To find the biaxial strain in the (0001) plane at which RbKSn2O3 (R-3m) attains a band gap of 1.60 eV, within 0.01 eV, we performed a series of HSE06@PBE calculations with GPAW. All calculations were performed on structures that had previously been relaxed with PBEsol. Since runs are possible only at -1, -0.5, 0, +0.5 and +1 %, the answer is restricted to these values.

The first calculation, at 0 %, gives 1.62 eV. This value is too high, and since a single run does not show in which direction to proceed, a second calculation was performed at -1 %, giving 1.58 eV. A straight line through the last two results reaches the target at about -0.50 %. The nearest available setting is -0.5 %, which gives 1.60 eV. This value lies within the tolerance, so the search was complete after three runs.

A complete record of the runs discussed above is given in the table that follows, in the order of their execution.

| strain (%) | band gap (eV) |
|---|---|
| 0 | 1.62 |
| -1 | 1.58 |
| -0.5 | 1.60 |